NbMo3SeS7 (Pm): reaching a set in-plane stress by adjusting biaxial strain in the (001) plane

I am looking for the biaxial strain in the (001) plane at which the in-plane stress of NbMo3SeS7 (Pm) comes to 3.14 GPa (within 0.80 GPa), using rev-vdW-DF2 in VASP 6.6.1. Runs are possible only at -3, -1.5, +1.5 and +3 %, so the answer has to come from these settings.

I started at -3 %, which gives -8.29 GPa. The value so far was too low. Since more stretching needs more tensile stress, I moved to -1.5 %, on the side this points to, and obtained -3.96 GPa. Fitting a line to the last two runs puts the target at about +1.0 %, so I went to +1.5 % as the nearest setting. It gives 3.61 GPa. With that, the target of 3.14 GPa is met within the tolerance, after three runs in total.